Using LDA in VASP, I searched for the biaxial strain in its plane at which GeBiSbS4 (single layer) has a mean nearest-neighbour distance of 2.6475 Å, within 0.0010 Å. Keep in mind that calculations could only be done for 0, +0.8, +1.6 and +3.2 %.

A first run at 0 % yields 2.6421 Å. Here the physics helps: stretching a crystal usually moves its atoms apart. With the current value too low, the search moves to +1.6 %, giving 2.6540 Å. The last two results, joined by a straight line, hit the target at roughly +0.73 %. So next is +0.8 %, giving 2.6476 Å. With that, the target is met within tolerance and no further runs are needed.